The target is a density of 5.6 g/cm³, with a tolerance of 0.1 g/cm³, among 12 crystals of space group C2/m that contain oxygen. Each candidate is calculated in turn with PET-MAD-S 1.6 in UPET 0.3.1.

The following table lists the known mean atomic mass of each candidate.

```
candidate  mean atomic mass (u)
Sr4NbAlO8                 42.74
CrPb2O5                   68.30
TaAlO4                    45.32
Cd2Sb2O7                  52.76
WPb2O5                    84.78
Sc2O3                     27.58
Si2GeSnO8                 31.29
Hf2SiGeO8                 48.81
WSi2GeO8                  36.72
Li5TaO5                   26.88
MoPb2O5                   73.79
WSn2O5                    62.66
```

Among crystals of space group C2/m that contain oxygen, a higher mean atomic mass has mostly gone with a higher density in earlier results, and the search uses this as a guide.

1. The first candidate is Sc2O3, and its density comes out as 4.1 g/cm³.
2. With the result too low, Cd2Sb2O7 follows, having a higher mean atomic mass of 52.76 u. It gives 5.6 g/cm³.

This crystal is the one that was looked for, found after two runs.